Tuning the basal-plane Drude plasma energy of Rh (fcc) by biaxial strain in the (001) plane

This section determines the biaxial strain in the (001) plane for which the basal-plane Drude plasma energy of Rh (fcc) is 10.23 eV within 0.02 eV. All runs use PBEsol in FLEUR MaX-R8.1. Runs are available at -1.6, -0.8, +0.8 and +1.6 % and at no intermediate or further settings.

The first calculation is done at +0.8 % and gives 10.18 eV. Because the value is too low and one point does not give the direction, the next run is at -1.6 %. The result is 10.32 eV.

Drawing a straight line through the last two points puts the target near -0.06 %. The run at -0.8 %, the nearest available setting, gives 10.27 eV. Since -0.8 % and +0.8 % are neighbours and their results bracket 10.23 eV without either falling within the tolerance, no setting satisfies the search. The nearest result, 10.27 eV, belongs to -0.8 %. By linear interpolation the target would be reached at about -0.09 %.

The runs described above are listed in the following table in order of execution.

| strain (%) | basal-plane Drude plasma energy (eV) |
|---|---|
| 0.8 | 10.18 |
| -1.6 | 10.32 |
| -0.8 | 10.27 |